# Mean nearest-neighbour distance of NiGe (Pnma) as a function of biaxial strain in the (001) plane

This section searches for the biaxial strain in the (001) plane that gives NiGe (Pnma) a mean nearest-neighbour distance of 2.3830 Å, with a tolerance of 0.0010 Å. All runs use PBE, as implemented in SIESTA 5.4.2. The available settings are limited to -0.75, 0, +0.75 and +1.5 %.

The first run, at −0.75 %, gives 2.3615 Å. It is known that stretching a crystal usually moves its atoms apart. With the value so far too low, the search moves to +0.75 %, which yields 2.3778 Å. A linear estimate from the last two runs places the target near +1.23 %. The closest setting that can be run is +1.5 %, and it gives 2.3834 Å. The result lies within the tolerance, so the search stops here.